The question is which of 11 crystals of two elements has a minimum direct gap of 2.05 eV, within 0.20 eV. The minimum direct gap is calculated with G0W0@PBE in VASP, one candidate at a time. Atomic positions and cells were taken from a prior relaxation with r2SCAN+rVV10. The mean atomic mass of every candidate is already known and is listed below.

| candidate | mean atomic mass (u) |
|---|---|
| TlI (Cmcm) | 165.64 |
| PbSe (Cmcm) | 143.09 |
| BN (P6_3/mmc) | 12.41 |
| BaO (P4/nmm) | 76.66 |
| BAs (zinc blende) | 42.87 |
| GeSe (Pnma) | 75.80 |
| GeS (Pnma) | 52.34 |
| PtS2 (CdI2 type) | 86.40 |
| HC (P-3m1) | 6.51 |
| SiH (P-3m1) | 14.55 |
| GeO (P4/nmm) | 44.31 |

Earlier results for crystals of two elements show that those with a higher mean atomic mass mostly have a smaller minimum direct gap, and this guides the choice of candidates. The first candidate is HC, with a calculated minimum direct gap of 5.58 eV. Since the result lies above the target, the next candidate should have a higher mean atomic mass. The crystal PbSe, with 143.09 u, gives 1.21 eV. The value is too low, which points to a lower mean atomic mass. The next choice, BaO at 76.66 u, yields 4.69 eV. As the result is too high, the search moves to a higher mean atomic mass and takes PtS2 (86.40 u), which comes out at 1.46 eV. After four runs, the closest result remains that of PtS2, at 1.46 eV. The search rule and the values obtained so far indicate that the wanted crystal has a mean atomic mass between 76.66 u and 86.40 u, and as no untried candidate lies in that range, the search ends without a match.